Finding the biaxial strain in the (0001) plane at which SiGe2Pb (P3m1) reaches a set volume per atom

This search varies the biaxial strain in the (0001) plane for SiGe2Pb (P3m1). The target volume per atom is 27.92 Å³, within 0.06 Å³. Each run is a calculation with PBE in GPAW 26.7.0. Only the settings -1.6, -0.8, 0, +0.8 and +1.6 % can be computed.

The first run, at 0 %, gives 27.26 Å³. The value so far is too low. Since stretching a crystal usually gives it more volume, the next setting is +1.6 %. It gives 27.90 Å³. This lies within the tolerance. The search is complete after two runs.